To identify the biaxial strain in the (10-10) plane giving a maximum zone-centre phonon frequency without LO shift of 398.33 cm⁻¹ (tolerance 2.00 cm⁻¹) for MoP (WC type), we performed PBEsol calculations in the unnamed plane-wave code at several settings. Runs are available at 0, +1.5, +3 and +4.5 % and at no other settings.

The first run, at +4.5 %, gives 372.39 cm⁻¹. An undershoot at the very first run, which used the outermost setting, leaves a single direction open. Moving one step in that direction, to +3 %, gives 385.24 cm⁻¹. A linear estimate based on the last two points places the target near +1.5 %. We therefore ran at +1.5 %, the closest setting available, and obtained 398.39 cm⁻¹. As this falls within the tolerance, the search stops, having taken three runs in total.